### Searching over the biaxial strain in the (110) plane to reach a target band gap for K3As (Fm-3m)

The task was to find the biaxial strain in the (110) plane that brought the band gap of K3As (Fm-3m) to 2.81 eV, within 0.03 eV. Each run was a GLLB-SC calculation done in GPAW. All structures had been relaxed with PBEsol before we ran the calculations described here. We could only run calculations at -1, 0, +1 and +2 %, so we limited the search to these settings.

We began with a run at -1 %, which gave 2.93 eV. We had started at one end of the range, and the result there was already too high. Because no setting lay further out on that side, the search could only continue in the other direction. The next run used 0 % and returned 2.90 eV. The last step went the right way but not far enough. We moved further, to +1 %, and got 2.76 eV. The results for 0 % and +1 % lay on either side of the target of 2.81 eV, but each was outside the tolerance. Because 0 % and +1 % were adjacent settings, the search stopped here. The nearest result came from +1 %, at 2.76 eV. Interpolating linearly, we found that the target would be met at about +0.6 %.